The search covers 15 crystals of three elements, looking for a Young's modulus of 232.3 GPa within 10.0 GPa. I calculated the Young's modulus for one candidate at a time, with PET-OMat-S in UPET 0.3.1. Here is the volume per atom of each candidate, taken from earlier calculations:

```
candidate,volume per atom (Å³)
Al3CoNi2 (P2_1/m),11.908
Fe4TeS7 (R3),14.057
MgCd3Te4 (P-43m),35.869
Ni2Pd4Ge3 (Amm2),14.412
Ti3AlRu2 (P4/mmm),15.077
Sc2GaN3 (P-3m1),10.957
Ca4P2O (I4/mmm),21.954
K3TeF (Pm-3m),30.282
Al4InSb5 (Imm2),31.369
ZrNb3Si4 (Pm),16.066
Hg4TeS3 (P-43m),29.366
BaAg2Se2 (I4/mmm),25.611
W2SO9 (Cmmm),13.650
ScVGe2 (Pmn2_1),16.865
Al3AsP2 (Imm2),21.706
```

Among crystals of three elements, a larger volume per atom has mostly gone with a lower Young's modulus in earlier results. I used that to guide the choice.

1. The first candidate is Ca4P2O, and its Young's modulus comes out at 107.5 GPa.
2. The result is below the target. I therefore moved to a crystal with a smaller volume per atom, namely Sc2GaN3 (10.957 Å³), which gives 233.8 GPa.

This is close enough to the target of 232.3 GPa, so the search ends here, after two runs.